A maximum zone-centre phonon frequency without LO shift of 745.6 cm⁻¹, within 20.0 cm⁻¹, is the target. The 12 candidates are crystals of space group Pmm2, and each is calculated individually with SevenNet-l3i5 in SevenNet 0.13.0. The table below lists the mean nearest-neighbour distance for each candidate. The values come from earlier calculations.

| candidate | mean nearest-neighbour distance (Å) |
|---|---|
| Sr2LaTaO6 | 2.11 |
| TiAlCoCu | 2.45 |
| Al4NiPt2Ir | 2.56 |
| Ni3Ru5Ge4 | 2.44 |
| MnFe2Ni7Pd2 | 2.51 |
| TiGe2SnO6 | 1.98 |
| Zr2HfMoN4 | 2.24 |
| BaZr2GeO6 | 2.14 |
| BaZr2PbO6 | 2.21 |
| BaZr2SnO6 | 2.18 |
| Na5In3O4 | 2.27 |
| VMoN2 | 2.11 |

Earlier results for crystals of space group Pmm2 point to a relation between mean nearest-neighbour distance and maximum zone-centre phonon frequency without LO shift. A larger mean nearest-neighbour distance mostly comes with a lower maximum zone-centre phonon frequency without LO shift. The search is guided by this relation.

1. Zr2HfMoN4 is calculated first. The result is 519.3 cm⁻¹.
2. A result that is too low calls for a smaller mean nearest-neighbour distance. The candidate TiGe2SnO6 has 1.98 Å. It yields 877.0 cm⁻¹.
3. Since the result is too high, Sr2LaTaO6 is chosen next for its larger mean nearest-neighbour distance of 2.11 Å. It yields 754.4 cm⁻¹.

This value is within the tolerance. The search thus ends after three runs with this crystal.